We search for the biaxial strain in the (0001) plane at which the in-plane stress of NbCrW2N4 (P3m1) reaches 6.80 GPa within 1.00 GPa, computing each run with r2SCAN in the unnamed code. Runs are possible only at -2, -1, +1 and +2 %, and the search therefore stays within this set.

We begin with a run at -2 %. It gives -16.42 GPa. So far the value is too low. We know that more stretching needs more tensile stress. The next run therefore uses +1 % and returns 7.13 GPa. The result meets the target of 6.80 GPa within the tolerance, so the search stops here. An interpolation between the runs gives 6.80 GPa at roughly +0.96 %.